Matching a desired basal-plane lattice thermal conductivity at 300 K within a set of crystals that contain sodium

Which of 11 crystals that contain sodium has a basal-plane lattice thermal conductivity at 300 K of 7.18 W/(m K), within 0.80 W/(m K)? We answer this by calculating candidates one by one with PET-OMAD-S in UPET. Below we list the mean atomic mass of all candidates, which is already known.

```
candidate,mean atomic mass (u)
NaTlO2 (R-3m),64.84
NaInS2 (R-3m),50.48
NaInSe2 (R-3m),73.94
Na2O (rutile),20.66
NaPN2 (I-42d),20.49
CsNaS (P4/nmm),62.65
NaAlO2 (R-3m),20.49
Na2HgO2 (I4/mmm),55.71
NaNbO3 (R3c),32.78
NaCoO2 (R-3m),28.48
NaLiTe (P4/nmm),52.51
```

Since earlier results for crystals that contain sodium show that a higher mean atomic mass mostly goes with a lower basal-plane lattice thermal conductivity at 300 K, this trend serves as a guide in the search.

A first calculation for CsNaS yields a basal-plane lattice thermal conductivity at 300 K of 1.35 W/(m K).

The value lies below the target, so the next candidate should have a lower mean atomic mass. We choose NaLiTe (52.51 u) and obtain 2.22 W/(m K).

The result is too low. Following the rule of thumb, we pick NaInS2, which has a lower mean atomic mass of 50.48 u, and obtain 3.05 W/(m K).

This is too low, so we turn to a crystal with a lower mean atomic mass: NaNbO3, with 32.78 u. It gives 2.99 W/(m K).

With NaNbO3 the result moved away from the target, so the mean atomic mass does not account for everything. Since the result is too low, we move to Na2O, whose mean atomic mass of 20.66 u is lower. Its result is 6.82 W/(m K).

The result agrees with 7.18 W/(m K) within the tolerance, so this is the crystal that was sought.